Longitudinal speed of sound across crystals of four elements

There are 12 crystals of four elements to choose from. We want one whose longitudinal speed of sound is 4.245 km/s, to within 0.200 km/s. The longitudinal speed of sound is calculated for each candidate in turn, with UPET at the PET-OMat-S+D3(BJ) level.

We already have mean nearest-neighbour distances for all candidates from earlier calculations. They are listed below.

```
candidate,mean nearest-neighbour distance (Å)
YScInN3 (Cmcm),2.2801
K3Cr2AgO8 (P-3m1),1.9279
AlInCu2O4 (R-3m),1.9038
Al2BAsP2 (I-4m2),2.2221
CdCu2SiTe4 (Ama2),2.5814
Cs4SnPb3Br12 (Im-3m),3.1849
ScGaInN3 (P2_1),2.0178
Ga4InSbAs4 (R3m),2.4965
KLaBrN (R3m),2.7722
LaSc5GaN7 (Cm),2.1534
Cs2GePbI6 (Fm-3m),3.2424
GaIn2SbAs2 (Cm),2.5685
```

The choice is guided by earlier results for crystals of four elements. They show that a larger mean nearest-neighbour distance mostly comes with a lower longitudinal speed of sound. The search begins with ScGaInN3, which gives 6.357 km/s. Above target. The next choice is GaIn2SbAs2, with a larger mean nearest-neighbour distance of 2.5685 Å. Its result is 3.942 km/s. The last two results suggest, by a straight line, a mean nearest-neighbour distance of about 2.4994 Å. Among those left, Ga4InSbAs4 is nearest with 2.4965 Å. It yields 4.333 km/s. This crystal matches the target within the tolerance. The search is done.